To find a crystal among 11 crystals that contain oxygen with a density of 6.43 g/cm³ to within 0.09 g/cm³, sequential SevenNet-l3i5 calculations were carried out in SevenNet.

Each candidate is listed below together with its known mean atomic mass.

| candidate | mean atomic mass (u) |
|---|---|
| Zr2HfGeO8 (P-42m) | 46.80 |
| Zn5CdO6 (P-4m2) | 44.61 |
| NbWO5 (I4mm) | 50.96 |
| Ba2SrHfTi2O9 (P3m1) | 52.03 |
| La2ZrPbO6 (R-3) | 67.22 |
| MgZn2CuO4 (P3m1) | 35.33 |
| CeSnO4 (I4_1/amd) | 53.80 |
| BaSrHfTiO6 (Pmm2) | 54.73 |
| Mg2SiGeO6 (Cc) | 24.53 |
| ZrSiO4 (R-3m) | 30.55 |
| Sr2HfNbO6 (P4/mmm) | 54.26 |

Previous results on crystals that contain oxygen showed the mean atomic mass and the density mostly rising together, those with a higher mean atomic mass having a higher density. This guided the search.

The search started with CeSnO4 and obtained 5.77 g/cm³.

To raise the result, we selected La2ZrPbO6, whose mean atomic mass of 67.22 u was higher, and obtained 6.58 g/cm³.

Since the value exceeded the target, the next candidate was chosen with a lower mean atomic mass. The calculation for BaSrHfTiO6 (54.73 u) yielded 6.61 g/cm³.

The value for BaSrHfTiO6 did not follow the rule of thumb and lay further from the target. The mean atomic mass alone thus did not decide the outcome, and the search proceeded. To lower the result, we selected Sr2HfNbO6, whose mean atomic mass of 54.26 u was lower, and obtained 6.45 g/cm³.

The search among crystals ended here, as this candidate matched the target within the tolerance.